**Band gap of CdPbS2 (P3m1) as a function of pressure**

The aim is to find the pressure at which the band gap of CdPbS2 (P3m1) reaches 1.33 eV, within 0.01 eV. This is determined by calculations with r2SCAN in GPAW. The set of admissible settings is restricted to 0, 0.5, 1 and 2 GPa.

At 0 GPa, the starting point, the calculation returns 1.43 eV. At the extreme setting used first, the computed value is too high. The remaining settings lie on a single side, and 1 GPa is taken next. It gives 1.36 eV.

The change was in the correct direction but insufficient. Continuing to 2 GPa gives 1.29 eV. The workflow reports no setting within the tolerance. The target of 1.33 eV falls between the results for the adjacent settings 1 GPa and 2 GPa. The smaller deviation occurs at 1 GPa, which gives 1.36 eV, and a straight-line interpolation between the two results reaches the target at about 1.43 GPa.